**Which of the crystals that contain titanium has the wanted density of states near the Fermi level**

Target: a density of states near the Fermi level of 0.409 states/eV per atom, within 0.040 states/eV per atom. The candidates are 10 crystals that contain titanium. We run PBE calculations in FLEUR MaX-R8.1, one crystal after another. All calculations start from structures relaxed with PBEsol. For all candidates, the mean atomic mass is known in advance:

| candidate | structure | mean atomic mass (u) |
|---|---|---|
| TiOs | CsCl type | 119 |
| Ti2AlPt | P4/mmm | 79 |
| Ti2NbCN2 | I4/mmm | 38 |
| Ti2Ta2NbNi5 | P4/mmm | 84 |
| TiTa3 | Cmmm | 148 |
| Ti3Ga4Mo3 | Amm2 | 71 |
| Ti2Fe4PbC | R-3m | 67 |
| TiSnN2 | R-3m | 49 |
| ZrHf2Ti2N5 | I4/mmm | 61 |
| TiTaSiGe | Pm | 82 |

The choice is guided by earlier results for crystals that contain titanium. They show that a higher mean atomic mass mostly comes with a higher density of states near the Fermi level. The search begins with Ti2Fe4PbC, which gives 0.912 states/eV per atom. Too high. We move to a lower mean atomic mass and try Ti2NbCN2 (38 u). The result is 0.347 states/eV per atom. The last two results suggest, by a straight line, a mean atomic mass of about 41 u. Among those left, TiSnN2 is nearest with 49 u. It yields 0.174 states/eV per atom. The rule of thumb fails for TiSnN2. Its result moved away from the target, so the mean atomic mass is not the whole story. Since the value is too low, we look for a higher mean atomic mass. ZrHf2Ti2N5 has 61 u. It gives 0.395 states/eV per atom. This is the crystal the search was after. It took four runs to find it.